This section determines the thickness of a film with (11-20) faces at which AgHF2 (R-3m) attains a minimum direct gap of 4.174 eV, with a tolerance of 0.030 eV. All runs use HSE03 in VASP 6.6.1. The structures used here come from an earlier relaxation with PBEsol. Only the settings 3.7, 5.6, 7.4 and 9.3 Å can be computed.

At 5.6 Å, the calculation yields 3.694 eV. This is too low. One run does not show which way to go, so a second run follows at 9.3 Å. It gives 3.490 eV. The value moved away from the target. We therefore turn to 3.7 Å, on the other side, which yields 4.161 eV. The result falls within the tolerance around the target. The search is complete after three runs.